We seek the pressure at which CoRuSi4 (P4/mmm) has a density of 5.48 g/cm³, to within 0.02 g/cm³, and we use PET-OMat-S in UPET 0.3.1 to find it. Our calculations admit no settings other than 0, 4, 8, 12 and 16 GPa.

We start the search at 0 GPa, which gives 5.36 g/cm³. So far the value is too low. Given that pressure raises the density, the search turns to 8 GPa, where the calculation yields 5.61 g/cm³. Drawing a straight line through the last two results, we expect the target at about 3.8 GPa. The nearest setting we can use is 4 GPa, which yields 5.48 g/cm³. The value falls within the tolerance, which concludes the search.